For GePb5C4 (R3m), the pressure that brings the density to 9.442 g/cm³ within 0.010 g/cm³ was sought through calculations with PBEsol in VASP. No settings other than 0, 0.5, 1, 1.5 and 2 GPa can be used in the calculations.

The search was begun at 0 GPa, where 9.266 g/cm³ was obtained. Because pressure raises the density, a value that is too low indicates on which side the next setting should lie. Accordingly, 0.5 GPa was tried, with a result of 9.326 g/cm³. By a linear estimate, the target is reached at about 1.47 GPa. The run at the nearest setting, 1.5 GPa, yielded 9.445 g/cm³. This result is within the tolerance, so the search was concluded.

All runs are summarized below in chronological order.

```
pressure (GPa)	density (g/cm³)
0	9.266
0.5	9.326
1.5	9.445
```